The biaxial strain in the (110) plane at which the density of BaTe (rock salt) reaches 5.054 g/cm³, within 0.010 g/cm³, is sought by calculations with rev-vdW-DF2 in CP2K. The available settings are limited to -1.5, 0, +1.5 and +3 %.

The first run, at +1.5 %, gives 4.954 g/cm³.

Because stretching a crystal usually lowers its density, and the value so far is too low, the search was moved to 0 %. A value of 5.050 g/cm³ was found.

The result at 0 %, 5.050 g/cm³, is within the tolerance, so 0 % is taken as the answer.